Which of 12 crystals of four elements has a band gap of 4.1 eV, within 0.1 eV? The band gap is calculated with mBJ in VASP for one candidate at a time. Structural relaxation preceded these calculations and was performed with r2SCAN. The following table gives the known mean atomic mass of every candidate.

```
candidate           mean atomic mass (u)
HfSi2SnO8 (Imm2)                   40.11
MgCdB4H16 (Cmm2)                    8.91
ZrHf2SiO8 (Cmm2)                   50.36
CaMgGe4O10 (P1)                    32.18
AlGaInSb3 (P1)                     96.13
CaMgHN (I-4m2)                     19.85
Al2Ga2PN3 (Pm)                     33.30
LiTa2AgSe6 (R3)                    95.05
Ba3HfTi2O9 (P-3m1)                 55.35
Hf2GeSnO8 (Cm)                     56.36
Ba2LaRuO6 (C2/m)                   61.06
In2Cd3SnO8 (Cm)                    58.11
```

Among crystals of four elements, a higher mean atomic mass mostly goes with a smaller value of band gap, according to earlier results. The search makes use of this. The first candidate is Ba2LaRuO6, with a band gap of 1.6 eV. To raise the value, the next candidate is CaMgGe4O10, with a lower mean atomic mass of 32.18 u. Its result is 4.7 eV. A linear estimate from the last two results puts the target near a mean atomic mass of 37.77 u. The nearest remaining candidate is HfSi2SnO8 (40.11 u), which yields 4.7 eV. To bring the value down, the next candidate is Ba3HfTi2O9, with a higher mean atomic mass of 55.35 u. Its result is 3.1 eV. From a linear estimate, the target corresponds to a mean atomic mass of about 45.83 u. The search continues with ZrHf2SiO8, whose mean atomic mass of 50.36 u is nearest, and obtains 4.1 eV. This crystal fulfils the condition, which concludes the search.